Which of these 11 films that contain tellurium has an electron affinity of 3.67 eV, within 0.03 eV? We find out by running PBEsol in the unnamed code on one candidate at a time.

The table below collects the band gap of each candidate, as earlier calculations give it.

| candidate | crystal structure | film | band gap (eV) |
|---|---|---|---|
| PbTe(001) | rock salt | 9.7 Å | 0.78 |
| CdHgTeS(11-20) | R3m | 6.5 Å | 0.99 |
| ZnBeTe2(110) | I-42d | 10.3 Å | 1.66 |
| MgCd3Te4(11-20) | R3m | 11.5 Å | 1.53 |
| MgZnTe2(110) | I-42d | 20.0 Å | 1.97 |
| Bi2TeO2(101) | I4/mmm | 3.8 Å | 0.95 |
| MgZn4Te5(11-20) | R3m | 4.3 Å | 2.14 |
| Cd4HgTe5(100) | I-4 | 10.3 Å | 0.99 |
| BaMo3Te3(0001) | P6_3/m | 4.6 Å | 0.77 |
| Hg5Te2Se2S(11-20) | R3m | 4.4 Å | 1.19 |
| Cu2GeTeS2(100) | Imm2 | 3.9 Å | 0.32 |

For films that contain tellurium, earlier results tell us something useful: when the band gap is larger, the electron affinity is mostly smaller. So we let the band gap steer the search.

1. We try PbTe(001) first and find 3.77 eV.
2. Since we're above the target, we try Bi2TeO2(101), with its larger band gap of 0.95 eV. It gives 3.67 eV.

This crystal fits 3.67 eV, and the search ends here after two runs.